### PbSb2O6 (P-31m): adjusting the pressure to match a given density

We want the pressure that brings the density of PbSb2O6 (P-31m) to 7.087 g/cm³, with a tolerance of 0.040 g/cm³. To find it, we run calculations with vdW-DF-cx in SIESTA 5.4.2 at several settings. The available settings are limited to 0, 3, 6 and 12 GPa.

Run one is at 0 GPa and yields 6.626 g/cm³. The value so far is too low. Since pressure raises the density, the next setting should be 3 GPa. It gives 6.864 g/cm³. Using a linear estimate through the last two points gives about 5.8 GPa. The nearest setting is 6 GPa, and there the value is 7.080 g/cm³. The result falls within the tolerance, so the search is finished after three runs.